### Value of the share of Si replaced by Ge for a chosen lattice parameter a in ZrTi2NbSi4 (Pm)

The task is to find the share of Si replaced by Ge at which ZrTi2NbSi4 (Pm) has a lattice parameter a of 5.0787 Å, within 0.0010 Å, using PBEsol in Quantum ESPRESSO 7.5. Calculations are available only at the following settings: 0, 6.25, 12.5 and 25 %.

The first run, at 12.5 %, gives 5.0840 Å.
Since the value is too high and its trend unknown, a second run is made at 6.25 %. It yields 5.0780 Å.
The target of 5.0787 Å is thus met within the tolerance, and the search stops here.
Between the runs, an interpolated value of exactly 5.0787 Å lies at about 6.98 %.